Using the unnamed code and PBEsol, we search for the biaxial strain in the (11-20) plane at which CdTe (wurtzite) reaches a mean nearest-neighbour distance of 2.8199 Å within 0.0010 Å. Calculations are available only at the following settings: 0, +1, +2 and +3 %.

We begin at +2 % and obtain 2.8228 Å. Recall that stretching a crystal usually moves its atoms apart. The value so far being too high, the next run takes 0 %, and the result is 2.8093 Å. Now the target is bracketed by 0 % and +2 %. A run at +1 % yields 2.8156 Å. Between the neighbouring settings +1 % and +2 % lies the target, 2.8199 Å, but neither result is within the tolerance. The search therefore ends without a match. The closest is +2 %, giving 2.8228 Å. Interpolating in a straight line gives about +1.6 %.